**Matching a desired Young's modulus within crystals that contain gallium**

Which of 12 crystals that contain gallium has a Young's modulus of 213.1 GPa, within 7.0 GPa? To answer this, the Young's modulus is calculated candidate by candidate at the r2SCAN level using the unnamed code.

Previously computed values of the volume per atom are collected for all candidates in the following table.

| candidate | structure | volume per atom (Å³) |
|---|---|---|
| GaInS2 | P4/mmm | 20.2 |
| Ga3InSb2As2 | Fmm2 | 27.1 |
| ScAl2GaN4 | P4/mmm | 9.4 |
| GaInO3 | P6_3/mmc | 11.5 |
| AlGa2As3 | I-4m2 | 22.8 |
| GaIn2Sb2As | Imm2 | 30.7 |
| AlGaAg2S4 | I-4 | 21.4 |
| GaIn3O6 | R-3 | 12.4 |
| GaAlP2 | P-4m2 | 20.4 |
| GaIn2As2P | P3m1 | 25.7 |
| GaAgTe2 | I-42d | 30.7 |
| YGaO3 | P6_3cm | 12.3 |

In the case of crystals that contain gallium, earlier work shows that a larger volume per atom is largely associated with a lower Young's modulus, and the search is steered accordingly.

The initial calculation, for Ga3InSb2As2, returns a Young's modulus of 86.4 GPa.

With the value too low, a smaller volume per atom is sought, and GaInS2 (20.2 Å³) is selected. It returns 76.4 GPa.

The calculation for GaInS2 runs against the rule of thumb, moving away from the target, so the volume per atom cannot be the only guide. We continue with the remaining candidates. Since the result lies below the target, the next candidate should have a smaller volume per atom. The choice is GaInO3 (11.5 Å³), giving 218.4 GPa.

GaInO3 meets the target with 218.4 GPa, after three runs.